For Li3Sb (Fm-3m) we ask which shear strain between [001] and [110] gives a band gap of 0.52 eV within 0.01 eV. The answer comes from a series of PBEsol+D3 calculations carried out in PySCF. The crystal structures were relaxed beforehand with a different method, r2SCAN. Only 0, +1.8, +3.6 and +5.4 % can be chosen as settings for a run.

The first run, at 0 %, gives 0.62 eV. With the first run at one end of the range giving too high a value, the search can only continue toward the other end. The next step is +3.6 %, which yields 0.52 eV. That is within the tolerance, and the search ends here.